Determination of the biaxial strain in the (11-20) plane at which WMoN2 (P3m1) attains a target mean nearest-neighbour distance

The question addressed was at which biaxial strain in the (11-20) plane the mean nearest-neighbour distance of WMoN2 (P3m1) attains 2.020 Å, within 0.002 Å. It was answered by PBE calculations performed with VASP. For this search, computations are limited to the settings -0.75, 0, +0.75 and +1.5 %.

The starting point was +0.75 %, for which 2.006 Å was found. A value that is too low has been obtained up to this point. Since stretching a crystal usually moves its atoms apart, the setting +1.5 % is selected next, and the result is 2.020 Å. The tolerance is met, and the search is concluded with two runs in total.